# Volume per atom of AlCu2Ag2 (R3m) as a function of biaxial strain in the (0001) plane, and where it meets the target

The task was to find, by calculation with EAM in LAMMPS, the biaxial strain in the (0001) plane at which AlCu2Ag2 (R3m) has a volume per atom of 14.895 Å³ within 0.020 Å³. Keep in mind that we can run it at -1.6, -0.8, 0, +0.8 and +1.6 %, and at no other setting.

At 0 %, the first calculation gave 15.146 Å³. Up to now the value is too high. It is known that stretching a crystal usually gives it more volume. Following that, the search moves on to −0.8 %, where the result is 15.024 Å³. The linear estimate from the two latest runs is about −1.65 %. At −1.6 %, the nearest setting available, the result was 14.899 Å³. That meets the target within the tolerance, so there was no need to go further. In all, the search used three runs.